The task is to find a crystal with a mean nearest-neighbour distance of 2.90 Å, within 0.03 Å, among 8 crystals of space group I222. Calculations run one by one with SevenNet-l3i5 in SevenNet. Known mean atomic mass of each candidate:

| candidate | mean atomic mass (u) |
|---|---|
| GaInSe2 | 85.62 |
| Zr6HfMoO16 | 44.91 |
| GaInTe2 | 109.94 |
| BaAg2SnS4 | 75.00 |
| GaInS2 | 62.17 |
| RbNaO6 | 25.56 |
| HfTa4NbSi12 | 74.01 |
| ZrHf4SnO12 | 61.99 |

Earlier results for crystals of space group I222 show a trend. Those with a higher mean atomic mass mostly have a larger mean nearest-neighbour distance. This guides the choice of the next candidate. The search starts with ZrHf4SnO12, which gives 1.95 Å. The result is below the target. GaInTe2 has a higher mean atomic mass (109.94 u) and is tried next. It gives 2.90 Å. This is the crystal that was looked for. The search ends here.